8 crystals of space group P4mm are candidates. Goal: formation energy −1.00 eV/atom within 0.04 eV/atom. The formation energy of each is computed in turn with r2SCAN+D3(BJ) in GPAW 26.7.0.

Volume per atom from earlier calculations, by candidate:

| candidate | volume per atom (Å³) |
|---|---|
| ZnSnO2 | 16.7 |
| MgSn5O6 | 17.3 |
| CdSnO2 | 16.6 |
| MgTiO3 | 12.2 |
| MgTiSe3 | 28.5 |
| MgTiS3 | 24.4 |
| Ca2H2BrCl | 17.7 |
| MgGeO3 | 11.1 |

Among crystals of space group P4mm, a larger volume per atom mostly goes with a higher formation energy, according to earlier results. The search uses this.

Candidate 1, ZnSnO2: formation energy −1.27 eV/atom. That is too low. Next comes a crystal with a larger volume per atom: Ca2H2BrCl, at 17.7 Å³. It gives −1.73 eV/atom. The value for Ca2H2BrCl departs from the target, against expectation from volume per atom. Other factors matter. The search continues. Since the value is too low, MgTiS3 follows, with its larger volume per atom of 24.4 Å³. The result is −1.29 eV/atom. The value is too low. MgTiSe3, with a larger volume per atom of 28.5 Å³, comes next and gives −0.97 eV/atom. This crystal satisfies the search for −1.00 eV/atom. Total: four runs.